The goal is a Young's modulus of 137.6 GPa for Au (fcc), within 3.0 GPa. We vary the share of Au replaced by Pd and calculate with EAM in LAMMPS 22 Jul 2025. Calculations are available only at 0, 25, 50, 75 and 100 %.

We start at 50 %. This gives 105.7 GPa. This falls short of the target. A single run gives no direction. At 0 %, the result is 78.3 GPa. Wrong direction. The next setting, 75 %, lies on the other side and gives 115.7 GPa. The value moved the right way but not far enough. Going on to 100 % gives 136.6 GPa. The tolerance is met, and the search ends here.